The task is to find, among 14 crystals of space group C222, one whose maximum zone-centre phonon frequency without LO shift equals 320.5 cm⁻¹ within 30.0 cm⁻¹. Calculations with MACE-MPA-0 in MACE are done one candidate at a time. Each candidate's mean nearest-neighbour distance is available from earlier calculations. These values appear in the table that follows.

| candidate | mean nearest-neighbour distance (Å) |
|---|---|
| Hf2CoNi3Si4 | 2.38 |
| HfTiTa2O8 | 2.02 |
| Hf2CoPd3Si4 | 2.44 |
| Hf2TiRuO8 | 2.01 |
| TiGe2O6 | 1.76 |
| TiTa2Si6 | 2.56 |
| ZrGe2O6 | 1.78 |
| CdAuSn8 | 2.93 |
| HfTiV2O8 | 1.95 |
| Hf2CoPt3Si4 | 2.44 |
| Zr3HfO8 | 2.09 |
| Ta2NbSi6 | 2.59 |
| In8AuPd | 2.82 |
| Ti2SnO6 | 1.83 |

We draw on earlier results for crystals of space group C222. In these, a larger mean nearest-neighbour distance usually comes with a lower maximum zone-centre phonon frequency without LO shift. The search is guided accordingly.

1. The search starts with HfTiV2O8, which gives 761.6 cm⁻¹.
2. The value is too high. A larger mean nearest-neighbour distance is called for, so Ta2NbSi6 comes next (2.59 Å). The result is 394.5 cm⁻¹.
3. On a linear estimate, the target corresponds to a mean nearest-neighbour distance of about 2.72 Å. The nearest remaining candidate is In8AuPd, with a mean nearest-neighbour distance of 2.82 Å. It yields 141.4 cm⁻¹.

This search closes without a result after three runs. Its guiding rule and the values found so far point to a mean nearest-neighbour distance above 2.59 Å and below 2.82 Å. No candidate left untried lies in that window. The best approach was 394.5 cm⁻¹, for Ta2NbSi6.